Here we search 11 crystals of space group Cm that contain phosphorus for one with a Debye temperature of 409.33 K, accepting a deviation of 6.00 K. The calculations, made one candidate at a time, use PBEsol in VASP.

The following table gives the volume per atom for every candidate. These values were obtained in earlier calculations.

| candidate | volume per atom (Å³) |
|---|---|
| Al2InBiP2 | 25.269 |
| AlGa2AsP2 | 21.026 |
| Al4PN3 | 12.602 |
| AlGa2As2P | 21.872 |
| Al2InAsP2 | 22.761 |
| Al2GaInSbAsP2 | 24.134 |
| Al2AsP | 21.648 |
| Al5Sb3AsP | 25.977 |
| Al2InSbP2 | 24.625 |
| Zn3Al3As2PS3 | 20.668 |
| Ga4Sb2AsP | 24.708 |

Within crystals of space group Cm that contain phosphorus, earlier results show that the Debye temperature is mostly lower when the volume per atom is larger. This observation guides the choice that follows.

To begin with, we calculate Al2GaInSbAsP2 and find a Debye temperature of 317.11 K. The result falls short of the target. Following the rule of thumb, we move to a smaller volume per atom and calculate AlGa2AsP2, whose volume per atom is 21.026 Å³. The result is 412.98 K. This crystal meets the target within the tolerance, which concludes the search.